Tuning the phonon-limited hole mobility at 300 K in the strained plane of Al4C3 (R-3m) by biaxial strain in the (10-10) plane

This section records a search for the biaxial strain in the (10-10) plane at which the phonon-limited hole mobility at 300 K in the strained plane of Al4C3 (R-3m) equals 50 cm²/(V s) to within 9 cm²/(V s). All runs used r2SCAN in VASP. For the mobility, the bands were fitted to HSE06 in VASP, and the electron–phonon couplings come from a GGA in Quantum ESPRESSO. Calculations are possible at -3, -2, -1 and 0 % only, and at no other setting.

My first run was at −3 %, and the result is 80 cm²/(V s). My first run used a setting at one end of the range, and its value came out too high. That leaves only the settings on one side, so I ran −2 % next. It gives 79 cm²/(V s). Not yet far enough, though in the right direction. At 0 % the result is 21 cm²/(V s). Drawing a straight line through the last two points puts the target at about −1.0 %. At −1 %, the closest available setting, the result is 68 cm²/(V s). No available setting meets the target. The results for the neighbouring settings −1 % and 0 % enclose 50 cm²/(V s), yet both fall outside the tolerance. I list −1 % as the closest, with 68 cm²/(V s), and linear interpolation between the two gives about −0.6 %.